The bulk modulus of ZrRe2 (P6_3/mmc) is to be brought to 256 GPa, within 1 GPa, by adjusting the share of Zr replaced by Ti. Each run is a PET-OMat-S calculation in UPET 0.3.1. Only the settings 25, 50, 75 and 100 % may be used for the runs.

The initial run is made at 50 % and gives 252 GPa. The value falls short of the target. As one run does not reveal the direction, 100 % is tried next, giving 259 GPa. A straight line through the last two runs reaches the target at about 79 %. The nearest available setting, 75 %, gives 256 GPa. This falls within the tolerance of the target, so the search ends.